# In-plane stress of Sr2TiNbO6 (P4/mmm) as a function of biaxial strain in the (110) plane

The goal is the biaxial strain in the (110) plane at which Sr2TiNbO6 (P4/mmm) has an in-plane stress of 4.7 GPa, to within 1.0 GPa. Runs use PBEsol in VASP. Settings available for runs: -3, -1.5, +1.5 and +3 %. Intermediate values are not covered.

At -1.5 %, the calculation gives -5.5 GPa. So far the result is too low. It is known that more stretching needs more tensile stress, so +3 % is the next setting to try. It gives 9.1 GPa. The last two runs, joined by a straight line, point to about +1.6 %. The closest setting we can use is +1.5 %, giving 4.8 GPa. This is within the tolerance, so the search ends.

The following table gives every run from this page in the order it was made.

\begin{tabular}{lr}
\hline
strain (\%) & in-plane stress (GPa) \\
\hline
-1.5 & -5.5 \\
3 & 9.1 \\
1.5 & 4.8 \\
\hline
\end{tabular}